### Search over strain along [100] under uniaxial stress for a chosen volume per atom of Sn (I4_1/amd)

This search determined the strain along [100] under uniaxial stress at which the volume per atom of Sn (I4_1/amd) equalled 27.677 Å³ within 0.010 Å³, using r2SCAN in the unnamed plane-wave code. At no setting other than 0, +0.5, +1 and +1.5 % was a run possible.

The run at 0 % came first and gave 27.571 Å³. +0.5 % was tried next and gave 27.625 Å³. It had been chosen because the value was too low and because stretching a crystal usually gives it more volume. A straight line through the last two runs reached the target at about +0.98 %. The nearest available setting, +1 %, gave 27.651 Å³. From the last two runs, a linear estimate placed the target at roughly +1.50 %. The nearest setting available was +1.5 %, which gave 27.704 Å³. +1 % and +1.5 % were neighbouring settings, and the target of 27.677 Å³ lay between their results, but neither result was within the tolerance. The closer one came from +1 %, with 27.651 Å³. A straight line between the two results reached 27.677 Å³ at about +1.25 %.